## Setting the volume per atom of Mg2SeS (P-4m2) by variation of strain along [001] under uniaxial stress

The aim was to find the strain along [001] under uniaxial stress at which the volume per atom of Mg2SeS (P-4m2) reached 24.04 Å³, within 0.01 Å³. This was determined by calculations with PBE+D3(BJ) in Quantum ESPRESSO. No settings other than -1.6, -0.8, 0, +0.8 and +1.6 % could be used for the runs.

A first calculation was carried out at -0.8 % and gave 23.94 Å³.

The current value was too low, and because stretching a crystal usually gives it more volume, the search turned to the side this implied. At +0.8 % the result was 24.00 Å³.

A linear estimate from the last two runs placed the target near +1.87 %. The run was made at the closest available setting, +1.6 %, and gave 24.03 Å³.

As this was within the tolerance, the search stopped at that point.